Crystals of space group Imma with a prescribed volume per atom

Which of 12 crystals of space group Imma has a volume per atom of 10.631 Å³, within 0.400 Å³? Candidates are calculated one after another with MACE-MPA-0 in MACE 0.3.16. Each candidate's mean atomic mass, known beforehand, is given in the following table.

<table>
<tr><th>candidate</th><th>mean atomic mass (u)</th></tr>
<tr><td>LuYZr2O7</td><td>50.8</td></tr>
<tr><td>AlNiCu</td><td>49.7</td></tr>
<tr><td>VCrSe4</td><td>69.8</td></tr>
<tr><td>InGaZnO4</td><td>44.8</td></tr>
<tr><td>TiNbCoRu</td><td>75.2</td></tr>
<tr><td>Li2NbMnO4</td><td>28.2</td></tr>
<tr><td>NiIr</td><td>125.5</td></tr>
<tr><td>CdPb3Te4</td><td>155.6</td></tr>
<tr><td>TiMoN</td><td>52.6</td></tr>
<tr><td>AlCuPt</td><td>95.2</td></tr>
<tr><td>TiVMn</td><td>51.2</td></tr>
<tr><td>SrRuO3</td><td>47.3</td></tr>
</table>

Among crystals of space group Imma, a higher mean atomic mass has mostly gone with a larger volume per atom in earlier results, and the search uses this to choose. For VCrSe4, the first candidate, the calculation gives 21.272 Å³. Too high a value calls for a lower mean atomic mass. The candidate Li2NbMnO4, with 28.2 u, is calculated next and gives 10.533 Å³. With this result, the crystal sought has been found, and the search stops after two runs.